Locating the share of Zn replaced by Cd that yields a desired shear modulus for ZnO (zinc blende)

For ZnO (zinc blende), we vary the share of Zn replaced by Cd until the shear modulus matches 16.16 GPa to within 1.00 GPa, calculated with r2SCAN in the unnamed code. The accessible settings are restricted to 0, 25, 50, 75 and 100 %.

Starting from 0 %, the calculation gives 41.04 GPa. The opening run at the edge of the range produced a value that is too high. With one side excluded, the search continues at 50 %, which yields 25.18 GPa. From a straight line through the last two runs, the target lies near 78 %. Running at the nearest setting, 75 %, yields 20.24 GPa. A linear estimate from the last two points places the target near 96 %. We run the closest setting, 100 %, and obtain 15.64 GPa. The search is complete after four runs, since this value matches the target within the tolerance.

Below, the runs appear in the order in which they were made.

| share replaced (%) | shear modulus (GPa) |
|---|---|
| 0 | 41.04 |
| 50 | 25.18 |
| 75 | 20.24 |
| 100 | 15.64 |